Finding the biaxial strain in the (100) plane that gives Cd2SnO4 (Pbam) its wanted density

At which biaxial strain in the (100) plane does the density of Cd2SnO4 (Pbam) reach 7.84 g/cm³, within 0.02 g/cm³? Calculations with r2SCAN+SOC in the unnamed plane-wave code answer this. Only the settings -2.4, -1.2, 0, +1.2 and +2.4 % are available for a run, and the search stays within them.

The first run, at +1.2 %, gives 7.52 g/cm³.

At this point the value is too low. The next run uses 0 %, because stretching a crystal usually lowers its density, and it gives 7.62 g/cm³.

Drawing a straight line through the last two results, we expect the target at about -2.6 %. The closest setting we can use is -2.4 %, which yields 7.84 g/cm³.

This meets the target: at -2.4 %, the value is 7.84 g/cm³. In total, the search needs three runs.

The next table sums up the runs in the order in which the text describes them.

```
strain (%)  density (g/cm³)
1.2                    7.52
0                      7.62
-2.4                   7.84
```